## Exercise: the biaxial strain in the (001) plane that gives TaIr3 (Cu3Au type) a chosen volume per atom

Problem: for TaIr3 (Cu3Au type), which biaxial strain in the (001) plane brings the volume per atom to 14.79 Å³ within 0.02 Å³? Each trial is a PBEsol calculation in VASP. The available settings are limited to 0, +0.75, +1.5 and +2.25 %.

A first run at 0 % yields 14.66 Å³. So far the result is too low, and stretching a crystal usually gives it more volume. This points to +1.5 %, which gives 14.92 Å³. The last two runs, joined by a straight line, meet the target at about +0.75 %. At +0.75 %, the nearest setting, the result is 14.79 Å³. This lies within the tolerance, so the search ends after three runs.

For reference, all runs of this exercise are tabulated below in the order performed.

| strain (%) | volume per atom (Å³) |
|---|---|
| 0 | 14.66 |
| 1.5 | 14.92 |
| 0.75 | 14.79 |